Which of 9 films that contain aluminium has an electron affinity of 3.61 eV, to within 0.05 eV, is determined by calculating one candidate after another with AM05 in SIESTA. Prior to these calculations, all structures had been relaxed with PBEsol.

The band gap of each candidate, known from earlier calculations, is listed in the following table.

| candidate | crystal structure | film | band gap (eV) |
|---|---|---|---|
| Al2GaP2N(100) | Imm2 | 5.4 Å | 0.17 |
| Al2GaIn2As5(11-20) | R3m | 6.2 Å | 0.36 |
| AlP(10-10) | wurtzite | 13.4 Å | 1.68 |
| AlGa2In2As5(11-20) | R3m | 8.3 Å | 1.15 |
| Al2O3(11-20) | R3m | 6.0 Å | 4.05 |
| AlGaB2N4(11-20) | P3m1 | 4.3 Å | 1.56 |
| AlWN2(11-20) | P3m1 | 5.9 Å | 0.34 |
| Ga3AlN4(11-20) | P3m1 | 6.3 Å | 2.16 |
| AlGaInSb3(100) | Imm2 | 8.9 Å | 0.74 |

For films that contain aluminium, a larger band gap has been found in earlier results to go mostly with a smaller electron affinity, and the selection was guided accordingly. A first calculation is performed for AlP(10-10) and yields an electron affinity of 3.77 eV. Since the value is too high, the search moves to a larger band gap. For Ga3AlN4(11-20), with 2.16 eV, 3.61 eV is obtained. This crystal is thus the one sought, and no further candidates were calculated. In total, two runs were made.